We wanted to find the thickness of a film with (110) faces at which the band gap of AlN (zinc blende) came to 3.19 eV, within 0.01 eV, and answered this with r2SCAN calculations in GPAW 26.7.0. Only 6.2, 9.3, 12.4 and 15.5 Å were open to calculation, so the answer had to be chosen from among these values.

At 6.2 Å, the first calculation gave 3.05 eV. With the first run at the end of the available range and its result too low, every remaining candidate lay on one side. We took 9.3 Å next and obtained 3.19 eV. This fell within the tolerance, so the search was complete after two runs.